## Finding a crystal among crystals of the CsCl type that has the wanted lattice parameter a

To find a lattice parameter a of 2.856 Å within 0.050 Å among 11 crystals of the CsCl type, we calculated the candidates one at a time with RPBE+D4 in VASP 6.6.1. The candidates and their known values of mean atomic mass are listed below.

| candidate | mean atomic mass (u) |
|---|---|
| WS | 108 |
| PbSe | 143 |
| GaF | 44 |
| AlFe | 41 |
| SnTe | 123 |
| PbS | 120 |
| AlRu | 64 |
| PbTe | 167 |
| TiCo | 53 |
| CsI | 130 |
| AlNi | 43 |

In earlier results for crystals of the CsCl type, the ones with a higher mean atomic mass have mostly had a larger lattice parameter a too. We use this to pick the next candidate.

The first candidate is AlRu, with a lattice parameter a of 2.970 Å. That is too high, so next comes a crystal with a lower mean atomic mass: TiCo, at 53 u. It gives 2.966 Å. Since that is too high, we pick GaF, whose mean atomic mass is lower at 44 u. Its result is 3.260 Å. GaF didn't behave as the rule of thumb suggests, and the result drifted from the target. Other factors besides the mean atomic mass matter here, and we keep going. Since that is too high, we pick AlFe, whose mean atomic mass is lower at 41 u. Its result is 2.840 Å. That matches the target of 2.856 Å, so the search ends here.